Which of 10 crystals of space group P2_1/m has an effective hole mass of 0.51 mₑ, to within 0.04 mₑ? We calculate the effective hole mass for one candidate at a time, using LDA in CP2K 2026.2. Before we begin, it helps to look at the band gap of each candidate, known from earlier calculations.

| candidate | band gap (eV) |
|---|---|
| In2SeS | 0.505 |
| ZnSnO2 | 0.750 |
| Al2SeS | 1.351 |
| Ge3P2N2 | 0.339 |
| SiSn2N4 | 1.573 |
| SiGe | 0.449 |
| Y2O3 | 2.624 |
| ScSbTe2Se | 0.614 |
| Ge2SiN4 | 3.467 |
| Ca3SO6 | 3.518 |

A helpful pattern from earlier results on crystals of space group P2_1/m is that a larger band gap usually comes with a larger effective hole mass. We follow it when choosing.

We begin with ZnSnO2, which gives an effective hole mass of 1.19 mₑ. Too high. Following the rule of thumb, we move to a smaller band gap and try SiGe (0.449 eV), which gives 0.16 mₑ. A linear estimate from the last two results suggests a band gap of about 0.551 eV. Among those left, In2SeS is nearest at 0.505 eV. Its result is 0.23 mₑ. That falls short of the target, so we choose a candidate with a larger band gap, namely ScSbTe2Se at 0.614 eV. The calculation gives 0.36 mₑ. It is worth pausing to see why we stop here. The guiding rule, together with what we have calculated, tells us that band gap ought to lie between 0.614 eV and 0.750 eV. When we check the remaining candidates, none of them does. The best result we obtained was for ScSbTe2Se, at 0.36 mₑ, after four runs in all.